## Exercise: adjusting the biaxial strain in the (001) plane to set the density of SnPb4Se5 (I4/mmm)

We look for the biaxial strain in the (001) plane that brings the density of SnPb4Se5 (I4/mmm) to 7.7 g/cm³, with a tolerance of 0.1 g/cm³, using PET-OMat-S calculations in UPET 0.3.1. Calculations are possible at -3, -1.5, 0, +1.5 and +3 %, but not at any setting in between.

Starting at 0 %, we obtain 7.5 g/cm³.

At this stage the value is too low. We know that stretching a crystal usually lowers its density, so we move to −1.5 % and obtain 7.7 g/cm³.

This is within the tolerance, so the search stops here.